Calculations with PBE in Quantum ESPRESSO locate the biaxial strain in the (010) plane that brings the band gap of NaLaZr2O6 (Pmma) to 3.618 eV, within 0.010 eV. Results are available solely for 0, +1.2, +2.4 and +3.6 %.

At +3.6 % the result is 3.405 eV. The next run uses +1.2 % and gives 3.594 eV. It lies on the only remaining side, because the first run, at an extreme setting, was too low.

The last step went the right way but not far enough, so 0 % is next, giving 3.657 eV. The target of 3.618 eV lies between the results for the adjacent settings 0 % and +1.2 %, neither of which is within the tolerance. The search therefore ends without a match. The nearest result, 3.594 eV, belongs to +1.2 %, and linear interpolation places the target at about +0.7 %.